We looked for a density of states near the Fermi level of 0.63 states/eV per atom, within 0.02 states/eV per atom, among 8 crystals that contain silver. One candidate at a time was calculated with r2SCAN+rVV10 in the unnamed code. Structural relaxation was carried out earlier with a separate method, r2SCAN. The candidates and their known mean atomic mass are listed below.

```
candidate	mean atomic mass (u)
AlCuAg (C2/m)	66.1
AlCuAg (Imm2)	66.1
AgAu2Pt3 (C2)	181.2
Y4InAgHg2 (R-3m)	122.4
TiAlAg2 (P4/mmm)	72.6
Ni3Ag2Sn2 (Cm)	89.9
GaCu4Ag2Sn (Amm2)	82.3
In4Ag (I4/mmm)	113.4
```

In earlier results for crystals that contain silver, crystals whose mean atomic mass is higher mostly have a higher density of states near the Fermi level. We rely on this trend when selecting candidates.

In4Ag was calculated first and gave a density of states near the Fermi level of 0.40 states/eV per atom.

The value was too low. The next candidate, AgAu2Pt3, has a higher mean atomic mass of 181.2 u, and it gave 0.62 states/eV per atom.

It is therefore the crystal that was looked for. The search required two runs.